At which strain along [0001] under uniaxial stress does the density of MgZnSe2 (R3m) reach 4.05 g/cm³, within 0.01 g/cm³? PBE calculations in GPAW answer this. The answer is limited to the computed settings, which are -1.5, 0, +1.5 and +3 %.

A first calculation at 0 % yields 4.08 g/cm³.

The current result is too high, and stretching a crystal usually lowers its density. The search therefore moves to +3 %. This gives 4.02 g/cm³.

A straight line through the last two runs reaches the target at about +1.5 %. The nearest available setting, +1.5 %, gives 4.05 g/cm³.

With this run the target of 4.05 g/cm³ is reached within the tolerance, after three runs in all.